Screening films that contain arsenic by minimum direct gap

This memo tracks a search through 16 films that contain arsenic for a minimum direct gap of 1.24 eV, within 0.07 eV. Each candidate is run separately with r2SCAN in VASP. From earlier calculations, the candidates have the following values of mean nearest-neighbour distance:

| candidate | crystal structure | film | mean nearest-neighbour distance (Å) |
|---|---|---|---|
| Al4As3P(010) | Cm | 4.0 Å | 2.3416 |
| LiMgAs(110) | half-Heusler | 6.6 Å | 2.6049 |
| Al5SbAs3P(010) | Cm | 4.1 Å | 2.3742 |
| Al4GaAs5(010) | Cm | 6.0 Å | 2.4358 |
| KAsF6(11-20) | R-3 | 11.1 Å | 1.8760 |
| MgCdAsCl(11-20) | P3m1 | 6.6 Å | 2.4884 |
| Al2GaSbAs2(100) | I-4m2 | 4.2 Å | 2.4329 |
| InAs(001) | Pa-3 | 11.1 Å | 2.6001 |
| BeSiAs2(110) | I-42d | 11.3 Å | 2.2627 |
| AlIn2As3(010) | Imm2 | 6.3 Å | 2.5392 |
| Tl3AsSe2S(010) | Cm | 9.6 Å | 2.6185 |
| AlGa2As3(110) | Cmc2_1 | 11.8 Å | 2.4223 |
| Ga3Sb2As(100) | I-4m2 | 4.2 Å | 2.5128 |
| AlInAs2(11-20) | P3m1 | 6.2 Å | 2.4851 |
| BaAgAs(11-20) | P6_3/mmc | 9.1 Å | 2.8002 |
| AlGa4As5(11-20) | R3m | 8.1 Å | 2.4332 |

Earlier work on films that contain arsenic gives a useful rule of thumb: larger mean nearest-neighbour distance, mostly smaller minimum direct gap. That is what steers the next pick.

Our first run is on Al2GaSbAs2(100), which gives 1.50 eV. The result is above target, so a larger mean nearest-neighbour distance is called for. AlInAs2(11-20) has 2.4851 Å and comes out at 1.54 eV. The result for AlInAs2(11-20) moved away from the target, against the rule of thumb, so mean nearest-neighbour distance is clearly not the whole story. We carry on. Since the value is too high, we try AlIn2As3(010), which has a larger mean nearest-neighbour distance of 2.5392 Å. Result: 1.25 eV. The search is done, since this crystal is the match. Total: three runs.